Which of 8 crystals that contain sodium has an effective hole mass of 1.500 mₑ, to within 0.040 mₑ? We calculate the effective hole mass for one candidate at a time, using rSCAN in GPAW. The crystal structures used here had already been relaxed with PBEsol, which is a different method.

From earlier calculations we already know the band gap of each candidate:

```
candidate  structure  band gap (eV)
NaScSe2         R-3m            1.6
NaCl       rock salt            5.9
NaYSe2          R-3m            2.2
NaLiSi4N6         Cm            5.2
NaInSe2         R-3m            1.5
Na2HCl        P4/mmm            4.0
NaH        rock salt            4.3
Na4H3Cl        Pm-3m            3.9
```

For crystals that contain sodium, earlier results suggest that the effective hole mass is mostly larger where the band gap is larger. This is our guide in choosing the next candidate.

First, Na2HCl: the calculation gives 1.385 mₑ. Since the value is too low, we look for a larger band gap. NaH has 4.3 eV, and its result is 1.527 mₑ. This is within the tolerance, so this crystal is the one we were looking for.